This search looks for the biaxial strain in the (001) plane that gives BaF2 (fluorite) a mean nearest-neighbour distance of 2.659 Å, to within 0.001 Å. Each run is a PET-OMAD-S calculation in UPET. Runs can be made at -3, -2, -1 and 0 % only.

The search starts at -2 %. This gives 2.650 Å. The result so far was too low. Since stretching a crystal usually moves its atoms apart, the next run used -1 %. It gave 2.658 Å. This is within the tolerance, and the search ended.